### Finding the right pressure for a chosen lattice parameter c in H6C14SN2OF2 (P-1)

The goal is a lattice parameter c of 11.4557 Å for H6C14SN2OF2 (P-1), give or take 0.0200 Å. The question is what pressure gets there. We use rVV10 calculations in the unnamed plane-wave code to find out. Runs were possible at a fixed set of settings only. These were 0, 1, 2, 3 and 4 GPa.

The search begins at 2 GPa, with a result of 11.3766 Å. It is known that pressure usually shortens the lattice parameters. With the value too low, the search turns to 0 GPa. The result there is 11.5706 Å. A linear estimate from the last two results points to about 1.2 GPa. We run the closest setting, 1 GPa, and get 11.4610 Å. That is within the tolerance, and the search ends.